Task: find the shear strain between [0001] and [1-100] at which the mean nearest-neighbour distance of ZrTaC2 (R-3m) reaches 2.2448 Å, within 0.0020 Å. We answer this with MACE-MPA-0 calculations in MACE. The available settings are 0, +1.2, +2.4 and +3.6 %. No other values can be used.

The search starts at +1.2 %, with a result of 2.2570 Å. This is too high. One run does not show which way to go. So we make a second run at +2.4 %. It gives 2.2448 Å. This is close enough to 2.2448 Å. We stop after two runs.